A maximum zone-centre phonon frequency without LO shift of 361.88 cm⁻¹, to within 20.00 cm⁻¹, is sought among 9 crystals that contain zirconium. Each candidate in turn is calculated with PET-OMat-S in UPET.

Previous calculations give the volume per atom for each of the candidates. These values are set out in the table that follows.

```
candidate,structure,volume per atom (Å³)
Zr2TiNbSi4,Pmm2,16.8
ZrTiSi2,Pmmn,16.7
ZrTa2Nb2WN6,P-6,11.8
Zr3NbSi4,Pmmm,17.6
ZrTiO4,C2/m,13.7
ZrTi7N8,C2/m,10.0
ZrSi2SnC2,P3m1,15.9
Zr2VRu3Si3,Amm2,15.3
Zr4Nb2C3N3,P-3m1,12.1
```

For crystals that contain zirconium, previous results indicate that the volume per atom and the maximum zone-centre phonon frequency without LO shift tend to move in opposite directions, a larger volume per atom mostly accompanying a lower maximum zone-centre phonon frequency without LO shift. The next candidate is chosen with this in mind. Beginning with ZrTa2Nb2WN6, the result is 650.33 cm⁻¹. Too high, so the search moves to a larger volume per atom. ZrSi2SnC2, at 15.9 Å³, yields 863.50 cm⁻¹. The result for ZrSi2SnC2 moved away from the target, against the rule of thumb, so volume per atom is not all that counts. The search continues. Since the result exceeds the target, Zr3NbSi4 is chosen next for its larger volume per atom of 17.6 Å³. Its value is 364.67 cm⁻¹. This crystal matches the target within the tolerance and is the one sought.